Among 11 crystals that contain oxygen, we look for a density of 4.158 g/cm³, within 0.100 g/cm³. Calculations with HSE06 in the unnamed plane-wave code handle one candidate at a time. The mean atomic mass of each candidate is known in advance, as the table shows:

\begin{tabular}{lrr}
\hline
candidate & structure & mean atomic mass (u) \\
\hline
MgGaInO4 & R3m & 39 \\
SrCuO2 & P4/mmm & 46 \\
BaCo2O3 & Cmmm & 51 \\
Lu2Si2O7 & C2/m & 47 \\
TiVO4 & Pmn2\_1 & 27 \\
TiGe3N4O2 & P1 & 35 \\
CsNbO3 & P4mm & 55 \\
NbO2 & I4\_1/amd & 42 \\
Ba2YTaO6 & C2/m & 64 \\
LaBiO4 & C2/c & 69 \\
GaBiTeO6 & P312 & 56 \\
\hline
\end{tabular}

Earlier results for crystals that contain oxygen show a pattern. Those with a higher mean atomic mass mostly have a higher density. That helps steer the search. The search opens with MgGaInO4. Its density is 5.586 g/cm³. This is above the target. A candidate with a lower mean atomic mass should help, and TiVO4 has one, at 27 u. Its result is 4.093 g/cm³. This crystal matches 4.158 g/cm³ closely enough. The search is over.